**Selecting from crystals that contain cobalt by Young's modulus**

Of 11 crystals that contain cobalt, which reaches a Young's modulus of 35 GPa (tolerance 5 GPa)? Each candidate is calculated in turn with MACE-MPA-0 in MACE.

Known volume per atom per candidate, taken from previous calculations:

| candidate | structure | volume per atom (Å³) |
|---|---|---|
| TiAl2Co | P4/mmm | 13.992 |
| Ti2Co3Pt2Ir | C2/m | 13.621 |
| FeCo2Pt | P4/mmm | 12.629 |
| Mn3GaCo4 | I4_1/amd | 11.905 |
| Fe2Co2Ni3Pt | P4mm | 11.912 |
| Co3Ni2Si10 | I4/mmm | 13.102 |
| Al2CoPt2 | Imm2 | 14.045 |
| TiCoBi | half-Heusler | 18.191 |
| Ti2AlCo | P4/mmm | 14.419 |
| CoNiPt2Si2 | R3m | 13.998 |
| Rb4CoAuC4 | P-3m1 | 26.110 |

For crystals that contain cobalt, volume per atom and Young's modulus have mostly moved in opposite directions in earlier results: a larger volume per atom, a lower Young's modulus. Candidates are picked accordingly.

Run 1: Ti2Co3Pt2Ir. Result 320 GPa. A larger volume per atom should lower the result. Candidate Rb4CoAuC4 (26.110 Å³) gives 38 GPa. The target was 35 GPa, and this crystal meets it. Search stopped after two runs.